## Locating the biaxial strain in the (001) plane at which AlIn5As4P2 (Pm) reaches a set volume per atom

We search for the biaxial strain in the (001) plane that brings the volume per atom of AlIn5As4P2 (Pm) to 26.476 Å³, allowing 0.050 Å³, using PBE in VASP. The available runs cover -2.4, -1.6, -0.8 and 0 % and no other settings.

A first run at 0 % yields 27.419 Å³. So far the result is too high. It is known that stretching a crystal usually gives it more volume. This points to -1.6 % as the next setting, which yields 26.771 Å³. The straight line through the last two results meets the target at roughly -2.33 %. Running at the nearest setting, -2.4 %, gives 26.460 Å³. That meets the target of 26.476 Å³ within the tolerance. The search ends after three runs.

The table below lists all runs described above, in the order in which they were made.

```
strain (%),volume per atom (Å³)
0,27.419
-1.6,26.771
-2.4,26.460
```